Search over pressure for a chosen lattice parameter a of Zr2HfTiSe8 (R3m)

Goal: a lattice parameter a of 4.905 Å for Zr2HfTiSe8 (R3m), within 0.004 Å, by adjusting the pressure. All runs use MACE-MPA-0 in MACE. The available settings are 0, 2, 4 and 6 GPa. I cannot run the calculation at any other value.

Starting at 4 GPa, I get 4.929 Å.

The value so far is too high. Since pressure usually shortens the lattice parameters, I moved to 6 GPa, which gave 4.903 Å.

With that, the target is met and no further runs are needed.

Exactly 4.905 Å would lie at about 5.85 GPa, interpolated between the runs.